We wish to determine the strain along [0001] under uniaxial stress that brings the mean nearest-neighbour distance of Li3Fe3TeO8 (R-3m) to 2.0321 Å, to within 0.0004 Å. The calculations are made in VASP with PBEsol. In the present case, a calculation can be run at -0.8, 0, +0.8 and +1.6 % only.

At 0 %, the calculated value is 2.0263 Å. The value so far is too low. We know that stretching a crystal usually moves its atoms apart, so the next setting to try is +0.8 %. It gives 2.0292 Å.

A linear estimate from the last two runs places the target near +1.60 %. The closest setting we can use is +1.6 %, and there the result is 2.0322 Å. Since this value is close enough to the target of 2.0321 Å, the search is complete. It took three runs.